### Pressure needed to reach a target change in volume per atom in CaTiO3 (cubic perovskite)

Using PBEsol in VASP, we determine at which pressure the change in volume per atom of CaTiO3 (cubic perovskite) comes to -6.96 %, within 0.20 %. The runs were limited to 4, 8, 12 and 16 GPa, and any answer has to be chosen from among these settings.

We begin at 12 GPa, where the calculation gives -5.46 %. Too high so far. A second point is needed to see the direction, and the run at 4 GPa gives -2.00 %. A linear estimate from the last two results puts the target near 15.5 GPa. We run the closest available setting, 16 GPa, and obtain -6.98 %. This is within the tolerance, so the search ends here.